## Screen of crystals of four elements by band gap

Using r2SCAN in the unnamed code, the band gap is calculated candidate by candidate until one of the 14 crystals of four elements comes within 0.10 eV of 1.46 eV. For each candidate, the formation energy is already known from earlier calculations:

```
candidate    structure  formation energy (eV/atom)
Zr2HfTiS8        P-4m2                     -1.4566
NaLi2Rh3O6        C2/m                     -1.3862
BaAlGaO4          P6_3                     -2.8731
Ti4Mo2CN         P-3m1                     -0.6830
Ta2MoCN2          Amm2                     -0.8886
MnFe2Ni12Pd       R-3m                     -0.0966
Sr2ZrTiO6         Pmm2                     -3.4855
TiTa2CN2            Pm                     -1.0514
AlGa2In2As5      I-4m2                     -0.4469
Ti2NbWO8            Pm                     -2.8327
ZnAu2SnSe4       I-42m                     -0.2714
LaGa2Ag3O6        C2/m                     -1.6476
TaNbP2O10         P4mm                     -2.7410
Zr2TiSnO8        I-42m                     -3.0756
```

For crystals of four elements, earlier results suggest that the band gap is mostly smaller where the formation energy is higher. Candidates are chosen with this in mind.

The first candidate is TaNbP2O10, and its band gap comes out as 3.71 eV. With the result too high, TiTa2CN2 follows, having a higher formation energy of -1.0514 eV/atom. It gives 0.00 eV. A linear estimate from the last two results gives a formation energy of about -1.7163 eV/atom. With -1.6476 eV/atom, LaGa2Ag3O6 is the closest of the remaining crystals, and it yields 1.40 eV. This is the crystal that was looked for, so the search ends here.